Target: a mean nearest-neighbour distance of 2.653 Å for ZnTe (wurtzite), within 0.001 Å, reached by adjusting the biaxial strain in the (11-20) plane. Each run is an r2SCAN calculation in the unnamed code. Calculations are possible at 0, +1, +2 and +3 % and at no other setting.

The search begins at 0 %, which gives 2.647 Å. The value so far is too low. Since stretching a crystal usually moves its atoms apart, +2 % was run next. It gave 2.660 Å. A straight line through the last two runs reaches the target at about +0.9 %. The nearest available setting, +1 %, gives 2.653 Å. The target is reached within the tolerance, and the search is stopped.